We search 10 point defects in crystals that contain gallium for a change in volume per atom of 1.68 % within 0.20 %, computing one candidate at a time with PBE in SIESTA.

Previous calculations supply the distance to the site's neighbours of all candidates, listed below.

```
candidate,crystal structure,defect,mean distance to neighbours (Å)
Ga4As3P,Cm,6.25% Si,2.436
GaAlSb2,P-4m2,25% Cd,2.781
InGaZnO4,R3m,"F-doped, cell of 28 atoms",2.203
Ga2In5P7,Imm2,"Sn-doped, cell of 28 atoms",2.629
GaInAsN,P3m1,"Si-doped, cell of 36 atoms",1.793
AlGaAsN,P3m1,25% C,1.995
Ga3InSb2As2,R3m,12.5% N,2.229
Ga3PN2,P6_3mc,8.33% C,2.015
Ga3Sb2As,P3m1,"Te-doped, cell of 24 atoms",2.817
Al3Ga4As7,Cm,"Ge-doped, cell of 28 atoms",2.576
```

Earlier results for point defects in crystals that contain gallium show that a larger distance to the site's neighbours mostly goes with a larger change in volume per atom. We use this to choose the next candidate.

You start with Te-doped Ga3Sb2As, which gives 3.45 %.

The result lies above the target. You move to a smaller distance to the site's neighbours and pick Sn-doped Ga2In5P7 (2.629 Å), which yields 1.29 %.

To raise the value, you take GaAlSb2 with 25% Cd, with a larger distance to the site's neighbours (2.781 Å), and obtain 1.73 %.

The value is close enough to 1.68 %, so this crystal is the answer.